The question here is at which pressure the lattice parameter a of Rb2HgF4 (I4/mmm) reaches 4.551 Å, within 0.004 Å. We answer it with PBEsol calculations in GPAW 26.7.0. The available settings for this search are 0, 0.5, 1, 1.5 and 2 GPa, so the answer has to be taken from these alone.

The first run, at 0 GPa, gives 4.596 Å. Because pressure usually shortens the lattice parameters, a result that is too high tells us which side of the range to try next. We therefore choose 0.5 GPa and obtain 4.573 Å. From a straight line through the latest two values, the target falls at roughly 0.98 GPa. Running the nearest setting, 1 GPa, gives 4.551 Å. Since this matches the target of 4.551 Å within the tolerance, no further runs are needed.